We look for a crystal with a Young's modulus of 237.32 GPa, within 10.00 GPa, among 13 crystals of space group P2/m. Candidates are calculated one at a time with PET-MAD-S 1.6, using UPET.

The table below lists the mean nearest-neighbour distance of every candidate, taken from earlier calculations.

\begin{tabular}{lr}
\hline
candidate & mean nearest-neighbour distance (Å) \\
\hline
TiTaMo2 & 2.73 \\
ZrTi2N3 & 2.16 \\
Sc3AlInN5 & 2.18 \\
Cu3Au5Sn8 & 2.70 \\
CuAu3Sn4 & 2.74 \\
AlCu2Ag3 & 2.71 \\
Zr2TiN3 & 2.21 \\
YSc2Al3N6 & 2.05 \\
TaNbC2 & 2.23 \\
ZrMo3N4 & 2.19 \\
Ta2NbWS8 & 2.42 \\
AgW3 & 2.68 \\
HfTi2NbN4 & 2.15 \\
\hline
\end{tabular}

Since earlier results for crystals of space group P2/m mostly pair a larger mean nearest-neighbour distance with a lower Young's modulus, the mean nearest-neighbour distance of each candidate serves as a guide to its Young's modulus.

A first calculation for Sc3AlInN5 gives a Young's modulus of 349.23 GPa.

The result is above the target. We therefore move to a crystal with a larger mean nearest-neighbour distance, namely Ta2NbWS8 (2.42 Å), which gives 155.17 GPa.

This is too low, so the next candidate has a smaller mean nearest-neighbour distance: TaNbC2, whose mean nearest-neighbour distance is 2.23 Å. It gives 331.71 GPa.

Summary of the search: no match was found. The mean nearest-neighbour distance of the wanted crystal is expected to lie between 2.23 Å and 2.42 Å, based on the values obtained so far and the selection rule. The untried candidates all fall outside this range. The closest computed value is 155.17 GPa, for Ta2NbWS8.